Which of 12 crystals that contain caesium has an effective electron mass of 0.704 mₑ, to within 0.070 mₑ? We calculate the effective electron mass with TASK in GPAW 26.7.0, one candidate at a time. Note for reference: the atomic positions and cells were relaxed with r2SCAN before these calculations were run.

For reference, the table below lists the band gap of every candidate, taken from earlier calculations.

```
candidate	structure	band gap (eV)
CsLaS2	R-3m	3.9
Cs2NaYF6	Fm-3m	10.2
CsCaBr3	cubic perovskite	6.5
CsBiTe2	R-3m	1.8
Cs2NaYCl6	Fm-3m	6.7
CsGeCl3	cubic perovskite	1.4
Cs2AgBiBr6	Fm-3m	2.2
CsGeI3	cubic perovskite	0.7
CsSnBr3	cubic perovskite	1.3
Cs3Sb	P6_3/mmc	2.0
Cs2Mg2SbP	P4mm	2.5
CsMgSb	P4/nmm	2.3
```

Among crystals that contain caesium, a larger band gap has mostly gone together with a larger effective electron mass in earlier results, and we use this to choose. Our first choice is CsGeCl3. Its effective electron mass is 0.189 mₑ. That is too low, so next we take a crystal with a larger band gap: CsMgSb, whose band gap is 2.3 eV. It gives 0.340 mₑ. The linear estimate from the last two results places the target near a band gap of 4.5 eV. The closest remaining candidate is CsLaS2, at 3.9 eV, which yields 0.726 mₑ. That matches 0.704 mₑ within the tolerance, so this crystal is the one sought, found after three runs.